Control of the mean nearest-neighbour distance of FePtAs (P-62m) by the biaxial strain in the (0001) plane

Calculations with PBE in VASP are used to find the biaxial strain in the (0001) plane that brings the mean nearest-neighbour distance of FePtAs (P-62m) to 2.474 Å, within 0.002 Å. Calculations are available only at the following settings: -3.6, -2.4, -1.2 and 0 %.

The first run, at 0 %, gives 2.504 Å. It is known that stretching a crystal usually moves its atoms apart. As the value is too high, the search moves to −1.2 % and obtains 2.488 Å. A linear estimate from the last two runs points to about −2.2 %. The closest setting available is −2.4 %, which gives 2.473 Å. This is within the tolerance, which ends the search after three runs.